How to find the biaxial strain in the (100) plane that gives GeS (Pnma) a wanted density

Our question is simple to state: what biaxial strain in the (100) plane brings the density of GeS (Pnma) to 4.16 g/cm³, to within 0.01 g/cm³? Calculations with rev-vdW-DF2 in VASP will tell us. Runs are available at 0, +1, +2 and +3 % and at no other settings.

Starting at +2 %, the calculation returns 4.03 g/cm³. It helps to recall that stretching a crystal usually lowers its density. With the value too low, this points us toward +1 %, which gives 4.09 g/cm³. From a linear estimate through the last two runs we get about -0.2 %, so we run at the nearest available setting, 0 %. It gives 4.16 g/cm³. That result is close enough to 4.16 g/cm³, and we can stop.

The runs described so far are summarised below, in the order in which they were done.

```
strain (%)	density (g/cm³)
2	4.03
1	4.09
0	4.16
```